Finding a crystal with a target formation energy among crystals of four elements

The task: find, among 9 crystals of four elements, a crystal whose formation energy comes within 0.05 eV/atom of -0.66 eV/atom. VASP 6.6.1 computes one candidate after the other with PBEsol.

Earlier work has calculated the mean nearest-neighbour distance for all candidates. The table lists them.

```
candidate           mean nearest-neighbour distance (Å)
TaNb3As2P2 (Cm)                                  2.5357
Al8CoNi4Pt (P2/m)                                2.4167
AlGaIn2O4 (P-31m)                                2.0237
Y3AlGa4N8 (C222)                                 2.0508
Cr2Mo2CN3 (P-3m1)                                2.0707
AlIn5As2P4 (Pmm2)                                2.4985
Ca2TiSiO6 (P4/mmm)                               1.9638
TaNbV2P4 (Cm)                                    2.4198
Ta2CrWP4 (P3m1)                                  2.4248
```

Earlier data on crystals of four elements suggest that the mean nearest-neighbour distance and the formation energy rise together: a larger mean nearest-neighbour distance mostly comes with a higher formation energy. The choice of candidates follows this. The search starts with AlGaIn2O4. Its formation energy is -1.89 eV/atom. The result falls short. The next candidate, Al8CoNi4Pt, has a larger mean nearest-neighbour distance of 2.4167 Å and yields -0.67 eV/atom. Al8CoNi4Pt gives -0.67 eV/atom, close enough to -0.66 eV/atom, so we stop here.